# The density of Li2Fe3TeO8 (P6_3mc) as a function of pressure

My aim in this section is to find the pressure at which Li2Fe3TeO8 (P6_3mc) attains a density of 4.758 g/cm³, to within 0.010 g/cm³. The calculations were done with SevenNet-0, using SevenNet 0.13.0. The available data are limited to the settings 0, 1.5, 3 and 4.5 GPa.

The first run, at 4.5 GPa, gives 4.888 g/cm³.

It is known that pressure raises the density. With the current value too high, this points me towards 3 GPa, where the result is 4.822 g/cm³.

A straight line through the last two runs reaches the target at about 1.5 GPa. The nearest available setting is 1.5 GPa, and there I obtain 4.753 g/cm³.

This meets the target of 4.758 g/cm³ within the tolerance, which concludes the search.